Target density: a search across crystals of space group P3m1 that contain tellurium

To find which of 12 crystals of space group P3m1 that contain tellurium has a density of 4.86 g/cm³ within 0.09 g/cm³, I calculated the candidates one by one with PBEsol in VASP 6.6.1. For all candidates, the mean atomic mass is known beforehand. The values are listed below.

| candidate | mean atomic mass (u) |
|---|---|
| Zn3Cd3TeS5 | 68 |
| Pb2TeSe | 155 |
| Mg2Hg4Te3S3 | 111 |
| Mg3TeSeS | 52 |
| Mg4Hg2Te3Se3 | 93 |
| GaIn2Te2Se | 106 |
| Zn3CdTe4 | 102 |
| Zn4TeSe2S | 72 |
| Mg2Zn3BeTe6 | 85 |
| MgZnTeSe | 74 |
| GaAuTeSe | 118 |
| Cd8Te3Se4S | 102 |

To choose among the candidates, I relied on earlier results for crystals of space group P3m1 that contain tellurium: in these, the density is mostly higher where the mean atomic mass is higher.

For the first candidate, Pb2TeSe, the calculation gives 6.67 g/cm³. The value is above the target. Moving to a lower mean atomic mass, I calculated Mg2Hg4Te3S3, whose mean atomic mass is 111 u, and found 6.36 g/cm³. Because this is too high, I picked MgZnTeSe next, with a lower mean atomic mass (74 u). The calculation yields 4.51 g/cm³. Linearly, the last two results suggest a mean atomic mass of roughly 81 u. The nearest remaining candidate, Mg2Zn3BeTe6 (85 u), gives 4.92 g/cm³. With this result, the crystal meets the target value 4.86 g/cm³, and no further candidates were needed.